## Finding the biaxial strain in the (001) plane that gives YSc2Al3N6 (C2/m) the wanted minimum direct gap

We want to find the biaxial strain in the (001) plane at which YSc2Al3N6 (C2/m) has a minimum direct gap of 1.630 eV, give or take 0.004 eV. To find it, we run LDA in CP2K. The structures weren't relaxed again. They had been relaxed with PBEsol before. We can only run the calculation at a fixed set of settings, namely -2, -1, 0, +1 and +2 %.

Starting at 0 %, the result is 1.673 eV. That's over the target, and a single run doesn't show the direction. So we try +1 %, and that gives 1.693 eV. Using a straight line through the two latest runs, we'd expect the target at about −2.2 %. We run the nearest setting, −2 %, and get 1.629 eV. That meets the target of 1.630 eV within the tolerance. The search took three runs in total.